We seek the pressure at which the lattice parameter a of Cu2HgSiS4 (I-42m) equals 5.34 Å to within 0.01 Å. The calculations use HSE06 as implemented in VASP. Runs are limited to 0, 2, 4, 6 and 8 GPa, and no intermediate settings are available.

At 2 GPa, the starting point, the result is 5.43 Å. So far the value is too high. It is known that pressure usually shortens the lattice parameters. The search therefore moves to 6 GPa, which gives 5.37 Å. A linear estimate from the last two results places the target near 8.0 GPa. We therefore run at 8 GPa, the closest available setting, and obtain 5.34 Å. The deviation from the target is now within the tolerance. In all, three runs were made.